There are 10 point defects in crystals that contain nitrogen to choose from, and the goal is a change in volume per atom of 1.2 % within 0.1 %. Candidates are calculated in turn with SevenNet-0 in SevenNet. Earlier calculations already provide the distance to the site's neighbours of all candidates:

```
candidate   crystal structure                                         defect  mean distance to neighbours (Å)
Hf3InN4                 Pm-3m                     Zr-doped, cell of 64 atoms                            2.328
SiGe2Sn3N8                 Pm                                        11.1% V                            1.839
TiSi2Ge3N8                 Pm                      S-doped, cell of 42 atoms                            2.208
ScAlN2                     Cm                     Pb-doped, cell of 36 atoms                            2.329
AlGa2PN2                 P3m1                      C-doped, cell of 36 atoms                            1.974
Zr2CN                  P4/mmm                      S-doped, cell of 32 atoms                            2.498
TaNb2CN2                 P3m1                     Zr-doped, cell of 24 atoms                            2.307
TaNbN2                   Pmm2  25% Sb, −1% biaxial strain in the (010) plane                            2.406
YSc2AlN4                 Pmmm                      C-doped, cell of 32 atoms                            2.224
AlIn5N6                  P3m1                      O-doped, cell of 36 atoms                            2.232
```

For point defects in crystals that contain nitrogen, earlier results link a larger distance to the site's neighbours to a larger change in volume per atom in most cases. This is used to pick the next candidate.

1. The search begins with C-doped YSc2AlN4, which gives 0.7 %.
2. To bring the value up, the next candidate has a larger distance to the site's neighbours: Zr-doped TaNb2CN2 (2.307 Å). The result is 1.2 %.

That matches the target within the tolerance, so the search stops with this crystal.